Among 10 crystals that contain oxygen, the one with a density of 4.4 g/cm³, within 0.1 g/cm³, is sought. The density is calculated with LAK in VASP 6.6.1 for one candidate at a time.

Before the search, the mean atomic mass of each candidate is already available, as shown in the following table.

| candidate | mean atomic mass (u) |
|---|---|
| LaMnO3 (cubic perovskite) | 48.37 |
| HfGeO4 (Cmmm) | 52.52 |
| In2O3 (R-3c) | 55.53 |
| TiO2 (P6_3/mmc) | 26.62 |
| Ag3AsO4 (P-43n) | 57.82 |
| SnO2 (P3_221) | 50.24 |
| BaTiO3 (Amm2) | 46.64 |
| LiV4BiO12 (P-1) | 33.98 |
| In2O (Pn-3m) | 81.88 |
| SnPbSO2 (P4/mmm) | 77.99 |

Among crystals that contain oxygen, earlier results show that the density is mostly higher where the mean atomic mass is higher. The candidates are chosen with this in mind.

The search starts with Ag3AsO4, which gives 6.3 g/cm³.

This result is above the target, so a crystal with a lower mean atomic mass is taken next: LiV4BiO12, whose mean atomic mass is 33.98 u. It gives 4.6 g/cm³.

From the last two results, a linear estimate points to a mean atomic mass of roughly 31.18 u. Among those left, TiO2 is closest with 26.62 u. It returns 1.8 g/cm³.

The search was ended at this stage. According to the guiding rule and the values computed so far, a mean atomic mass between 26.62 u and 33.98 u would be required. None of the untried candidates has a mean atomic mass in that range. The closest value, 4.6 g/cm³, was obtained for LiV4BiO12.